## Finding the biaxial strain in the (110) plane that gives TiN (rock salt) a chosen density

This example asks at which biaxial strain in the (110) plane the density of TiN (rock salt) equals 5.407 g/cm³, to within 0.010 g/cm³. We answer it by calculations in tblite with GFN1-xTB. Calculations are available only at the following settings: -1.5, 0, +1.5 and +3 %.

Our starting point is 0 %, which gives 5.599 g/cm³. The value so far is too high. Since stretching a crystal usually lowers its density, the next setting should lie on the side this indicates, so we try +3 %. It gives 5.411 g/cm³. This lies close enough to the target, and we stop here.